The search looks among 14 crystals of space group C2/m for one with a density of 4.657 g/cm³, within 0.300 g/cm³. Candidates are calculated one by one with revTPSS in VASP.

The mean atomic mass is already known for each candidate:

```
candidate   mean atomic mass (u)
InSn                         117
Ti2Ta3C5                      70
Ti2SiGe                       49
GeSn                          96
Hf3C2N                        96
ZrSi3O8                       25
Si3SnO8                       28
Sc3AlN4                       27
TiSi3O8                       22
SrCaMg4Sb4                    71
Si3CO8                        19
Na6CdSn2                      54
Co3RuSi8                      42
BaBiO3                        79
```

Earlier data on crystals of space group C2/m show that the density is mostly higher where the mean atomic mass is higher. This holds for crystals of space group C2/m and directs the search.

The search starts with Co3RuSi8, which gives 5.343 g/cm³. Too high, so the search moves to a lower mean atomic mass. Si3SnO8, with 28 u, gives 5.142 g/cm³. The result exceeds the target. TiSi3O8, whose mean atomic mass is lower at 22 u, follows and gives 4.203 g/cm³. By a straight line through the two latest results, the target lies near a mean atomic mass of 25 u. The nearest remaining candidate is ZrSi3O8, with 25 u, which gives 4.641 g/cm³. The crystal matches the target of 4.657 g/cm³. The search ends after four runs.